Which of 10 crystals that contain chlorine has a density of 2.836 g/cm³, within 0.100 g/cm³? We calculate the density for one candidate at a time, using PET-OMat-S in UPET. The mean atomic mass is already known for every candidate. It is listed below.

| candidate | mean atomic mass (u) |
|---|---|
| Sn2NCl (P-4m2) | 72 |
| Cs2Sn2IBr4Cl (P4/mmm) | 99 |
| K3NaCuCl6 (R-3m) | 38 |
| Rb2TeCl6 (Fm-3m) | 57 |
| YTaP2Cl2 (R-3m) | 67 |
| K2NaSbCl6 (Fm-3m) | 44 |
| CsRbAl2Cl6 (F-43m) | 49 |
| Li6VCl8 (Fm-3m) | 25 |
| CsRbSnCl6 (F-43m) | 61 |
| BaClF (P4/nmm) | 64 |

We can make use of earlier results for crystals that contain chlorine. In those, the mean atomic mass and the density mostly rise together, so a higher mean atomic mass points to a higher density. We start the search with YTaP2Cl2 and obtain 5.077 g/cm³. The value is above the target. We therefore choose K3NaCuCl6, which has a lower mean atomic mass of 38 u, and obtain 2.131 g/cm³. Drawing a straight line through the last two results, we expect the target near a mean atomic mass of 45 u. The closest remaining candidate is K2NaSbCl6 at 44 u, and it gives 2.310 g/cm³. A straight line through the last two results puts the target at a mean atomic mass of about 62 u. Of the crystals left, CsRbSnCl6 comes nearest, with 61 u. It gives 3.056 g/cm³. From the last two points, a straight line gives a mean atomic mass of about 56 u for the target. We pick Rb2TeCl6, whose mean atomic mass of 57 u is nearest, and obtain 2.884 g/cm³. We are now within the tolerance, so this is the crystal the search was meant to find.